**Finding a crystal with a target transverse speed of sound among crystals that contain lanthanum**

Using the unnamed code at the PBEsol level, I search 11 crystals that contain lanthanum for a transverse speed of sound of 2.193 km/s, with a tolerance of 0.060 km/s, calculating one candidate at a time.

Earlier calculations give the mean nearest-neighbour distance for each candidate, as summarised below.

```
candidate      structure  mean nearest-neighbour distance (Å)
LaNbO4              C2/c                               1.9732
La2Br5Cl              Pm                               3.0220
La2MnNiO6            R-3                               2.0102
LaMg2        cubic Laves                               3.2464
La2CoCuO6            R-3                               1.9990
La2TiInO6            R-3                               2.0997
LaFe2As2          I4/mmm                               2.4665
La2Mn2O7           Fd-3m                               2.0143
K2La2Si3O10       I4/mmm                               1.9353
La2CdSiO6            R-3                               1.9633
La2HSe2F           P-6m2                               2.6197
```

In earlier results for crystals that contain lanthanum, candidates with a larger mean nearest-neighbour distance mostly showed a lower transverse speed of sound. I choose the next candidate accordingly.

I begin with K2La2Si3O10 and find a transverse speed of sound of 3.708 km/s. Since the value is too high, the next candidate should have a larger mean nearest-neighbour distance. I take LaMg2 (3.2464 Å), which yields 2.207 km/s. This crystal is the one sought, as its value is close enough to 2.193 km/s to meet the tolerance.